## Search among films with (010) faces for a target ionisation energy

r2SCAN+D3(BJ)-ATM calculations in the unnamed plane-wave code are run one candidate at a time to find which of 16 films with (010) faces has an ionisation energy of 6.969 eV, within 0.200 eV. From earlier calculations, the band gap is known for every candidate:

```
candidate        crystal structure    film  band gap (eV)
NbGaO4(010)                   P2/c  11.1 Å            3.2
Na2LiRh3O6(010)               C2/m   9.4 Å            0.2
LaTaO4(010)                   P2/c   5.7 Å            4.9
AlGa4InN6(010)                  Cm   9.8 Å            2.1
SiGeO4(010)                 P2_1/c   4.4 Å            4.0
Nb2Se3(010)                 P2_1/m   5.2 Å            0.4
YNbO4(010)                    C2/c  16.4 Å            3.8
AlGa3As2P2(010)                 Cm   9.8 Å            1.2
NbVO5(010)                      Cm   9.2 Å            2.1
AlGaIn4As6(010)                 Cm  18.9 Å            0.9
Al2SiGeO7(010)                  Cm   7.8 Å            3.7
ScIn2Cu3O6(010)               C2/m   4.9 Å            0.9
BaZnF4(010)                 Cmc2_1  21.8 Å            5.4
Ag2S3(010)                    Fdd2  12.3 Å            1.6
RuPSe(010)                  P2_1/c   5.9 Å            0.4
SrCa4O5(010)                  C2/m   6.8 Å            2.6
```

Earlier results for films with (010) faces show that those with a larger band gap mostly have a higher ionisation energy, and this guides the choice. For the first candidate, SrCa4O5(010), the result is 3.656 eV. Since the result is too low, BaZnF4(010) is chosen for its larger band gap (5.4 eV). It gives 7.560 eV. Drawing a straight line through the last two results points to a band gap of about 5.0 eV. LaTaO4(010), with 4.9 eV, is nearest among those left and gives 7.083 eV. That value lies within the tolerance, and the search among crystals ends here after three runs.